### Finding the biaxial strain in the (0001) plane that gives Hf4TiCN4 (R3m) a chosen density

The aim is to set the biaxial strain in the (0001) plane so that Hf4TiCN4 (R3m) reaches a density of 12.73 g/cm³, to within 0.03 g/cm³. Calculations with MACE-MPA-0 in MACE 0.3.16 are used for this. Only a fixed set of settings is allowed: -4.5, -3, -1.5 and 0 %.

The first run is at -3 %. It gives 12.52 g/cm³. The result so far is too low. Physics gives a guide here: stretching a crystal usually lowers its density. Following it, we choose -4.5 % and obtain 12.74 g/cm³. This is within the tolerance, so the search ends.